### The strain along [001] under uniaxial stress at which ZrN (rock salt) reaches a target volume per atom

The aim is to find the strain along [001] under uniaxial stress that gives ZrN (rock salt) a volume per atom of 11.828 Å³, to within 0.010 Å³. We run calculations with AM05 in Quantum ESPRESSO to find it. The runs are limited to 0, +0.75, +1.5 and +2.25 %.

We start at 0 %. The result is 11.791 Å³.

The value so far is too low. We know that stretching a crystal usually gives it more volume. So the next run used +1.5 %. It gave 11.912 Å³.

A linear estimate from the last two runs gives about +0.46 %. The closest setting we have is +0.75 %. The run there gives 11.851 Å³.

0 % and +0.75 % are neighbouring settings. Their results enclose the target of 11.828 Å³. Still, both miss the tolerance. The nearer result is for +0.75 %, at 11.851 Å³. A straight line between them meets the target at about +0.46 %.